Finding the biaxial strain in the (001) plane at which InSb (zinc blende) reaches a target maximum zone-centre phonon frequency without LO shift

For InSb (zinc blende), we look for the biaxial strain in the (001) plane that gives a maximum zone-centre phonon frequency without LO shift of 170 cm⁻¹ within 1 cm⁻¹. Each run is a calculation with PBEsol in GPAW. Runs are available at -1.5, 0, +1.5 and +3 % and at no other settings.

A first calculation is made at 0 %. The result is 175 cm⁻¹. Too high so far. To find out which way the value moves, we try +3 % and obtain 170 cm⁻¹. The result falls within the tolerance, and the search stops after two runs.